Solution: tuning the basal-plane lattice thermal conductivity at 300 K of Al2O3 (R-3c) through the strain along [0001] under uniaxial stress

The task is to find the strain along [0001] under uniaxial stress that brings the basal-plane lattice thermal conductivity at 300 K of Al2O3 (R-3c) to 29.7 W/(m K) within 0.2 W/(m K). I use PET-OMat-S in UPET 0.3.1 for each run. Only the following settings can be computed: -3, -2, -1 and 0 %.

Starting at 0 %, I get 26.3 W/(m K).

I began with the setting at the end of the range. The value there is too low, so the remaining candidates all lie on one side, and I continue with -1 %, which gives 28.1 W/(m K).

I draw a straight line through the last two results. It meets the target near -1.9 %, so I run at -2 %, the closest setting, and get 29.7 W/(m K).

This is within the tolerance, so the search ends here after three runs.